Calculations with MACE-MPA-0 in MACE 0.3.16 are used to find the share of Ge replaced by Sn that gives SiGe3O8 (P2/m) a lattice parameter a of 4.60 Å, with a tolerance of 0.01 Å. Runs are available at 0, 33.3, 66.7 and 100 % and at no intermediate or further settings.

At 100 %, the first calculation gives 4.67 Å.

The first run used a setting at one end of the available range, and the result was too high. Only settings on one side are therefore left, and 66.7 % was run next. It gave 4.60 Å. The result is within the tolerance, which ends the search. In total, two runs were needed.